Search for the pressure that gives In3Ni2Pd (Cmmm) a target density

At which pressure does In3Ni2Pd (Cmmm) have a density of 8.89 g/cm³? A deviation of up to 0.04 g/cm³ is accepted. The search uses PBEsol calculations run in SIESTA. Calculations can be performed at 0, 3, 6 and 12 GPa and at no other setting.

At 0 GPa, the first run gives 8.78 g/cm³.

The current value is too low. It is known that pressure raises the density. The next setting is chosen on that basis. The run uses 6 GPa. It gives 9.18 g/cm³.

Drawing a straight line through the last two runs puts the target at about 1.7 GPa. The run is made at 3 GPa, as close as possible. It gives 8.98 g/cm³.

The settings 0 GPa and 3 GPa are neighbours in the range. The target of 8.89 g/cm³ lies between their results. Neither result is within the tolerance. The closer one is 3 GPa, with 8.98 g/cm³. A straight line between the two results reaches the target at about 1.7 GPa.